The mean nearest-neighbour distance of crystals of three elements: a search for a given value

Among 16 crystals of three elements, a crystal with a mean nearest-neighbour distance of 1.86 Å, within 0.03 Å, was sought. Candidates were calculated one after another with PET-MAD-S 1.6 in UPET 0.3.1.

The mean atomic mass of each candidate was already known and is listed in the following table.

| candidate | structure | mean atomic mass (u) |
|---|---|---|
| Mg2HfO4 | Imma | 41.6 |
| V6GaSi | Pm-3 | 50.4 |
| CaIn2O4 | spinel | 47.7 |
| CuInS2 | P3m1 | 60.6 |
| Zn2InN | Cmcm | 64.9 |
| In2AsP | R3m | 83.9 |
| V2SeS | C2/m | 53.2 |
| VMo2N3 | R32 | 47.5 |
| Lu2InN3 | I4/mmm | 84.5 |
| Mg2Zn3S5 | R3m | 40.5 |
| HfWN2 | P-6m2 | 97.6 |
| SrSiN2 | Cmce | 35.9 |
| Al2GaN3 | Cm | 27.6 |
| InPd2As | Pmn2_1 | 100.6 |
| TiAl2O5 | Cmc2_1 | 22.7 |
| Mg4ZnS5 | C2/m | 32.3 |

In selecting candidates, I relied on the trend found earlier for crystals of three elements: those with a higher mean atomic mass mostly showed a larger mean nearest-neighbour distance.

For the first candidate, InPd2As, the calculation gave a mean nearest-neighbour distance of 2.59 Å. Since the result was too high, the next candidate was chosen with a lower mean atomic mass. This was Al2GaN3 (27.6 u), which gave 1.90 Å. A linear estimate from the last two results put the target near a mean atomic mass of 23.4 u. The closest remaining candidate was TiAl2O5 (22.7 u), which gave 1.85 Å. This was the crystal that had been sought, and the search ended there.